Using r2SCAN calculations in VASP 6.6.1, one crystal at a time, we look among 13 crystals that contain copper for a density of 6.169 g/cm³, within 0.200 g/cm³.

For each candidate we already know the mean atomic mass, as shown in the following table.

| candidate | structure | mean atomic mass (u) |
|---|---|---|
| GaCu2 | I4/mmm | 65.6 |
| In2CuPSe2 | I-4m2 | 80.4 |
| Co4NiCu2Pt | P2/m | 77.1 |
| Cu2AgSn3 | R-3c | 98.5 |
| Al3Cu3Ag2 | C2/m | 60.9 |
| Al2NiCu | P4mm | 44.1 |
| Al10CuW | R-3 | 43.1 |
| CuO | Cmce | 39.8 |
| Cu2HgSnSe3S | Cm | 89.4 |
| LiCu | P4/mmm | 35.2 |
| Ti2Cu | I4/mmm | 53.1 |
| MnCu4HgGe2Te8 | Amm2 | 104.7 |
| Ti2AlCu | Pmmm | 46.6 |

Among crystals that contain copper, earlier results show that a higher mean atomic mass mostly goes with a higher density. This trend helps us decide which candidate to try next.

First we calculate In2CuPSe2 and obtain a density of 5.343 g/cm³.

This is too low, so we turn to a crystal with a higher mean atomic mass: Cu2HgSnSe3S, whose mean atomic mass is 89.4 u. It gives 6.232 g/cm³.

The result meets the condition, so this is the crystal sought, found after two runs.